**The pressure required for a prescribed density in CsLuC2O6 (C2/c)**

I ask at which pressure the density of CsLuC2O6 (C2/c) reaches 5.55 g/cm³, within 0.06 g/cm³, and answer this with PBE+D3(BJ) calculations in CP2K. I could only run calculations at 0, 5, 10 and 20 GPa, so the answer is restricted to these settings.

A first calculation at 0 GPa results in 4.61 g/cm³. At this point my result was too low. It is known that pressure raises the density, so the next setting I chose was 10 GPa, and it yielded 5.74 g/cm³. With the target bracketed by 0 GPa and 10 GPa, I try 5 GPa, which lies between the two, and find 5.43 g/cm³. I end this search without a suitable setting. The target of 5.55 g/cm³ falls between the results of the neighbouring settings 5 GPa and 10 GPa, and both lie outside the tolerance. The better of them is 5 GPa, giving 5.43 g/cm³. A straight-line estimate between them puts the target near 6.9 GPa.